Which of these 10 crystals that contain titanium has a mean nearest-neighbour distance of 2.745 Å, within 0.020 Å? We calculate the mean nearest-neighbour distance one candidate at a time with PET-MAD-S 1.6 in UPET 0.3.1. The table gives the known mean atomic mass of each candidate.

| candidate | structure | mean atomic mass (u) |
|---|---|---|
| Ba3ZrTi2O9 | P4/mmm | 50 |
| TiTaRe2 | Heusler | 150 |
| Sr2TiNbO6 | P4/mmm | 41 |
| Ti3SnO8 | P3m1 | 33 |
| BaTiO3 | P2_1/m | 47 |
| TiTaSi3Ge | C2 | 64 |
| TiMo2SnS8 | C2/m | 51 |
| HfTiC | Cmmm | 79 |
| ZrHfTi2Si8 | Amm2 | 49 |
| Ti4VC2N3 | R3m | 31 |

Previous calculations on crystals that contain titanium show a pattern: where the mean atomic mass is higher, the mean nearest-neighbour distance is mostly larger as well. This steers our choice.

Our first calculation, for HfTiC, gives 2.174 Å.

Since we fell short, the next candidate is TiTaRe2, whose mean atomic mass is higher at 150 u. It comes out at 2.735 Å.

With that, we have found the crystal we wanted, and no further candidates need checking.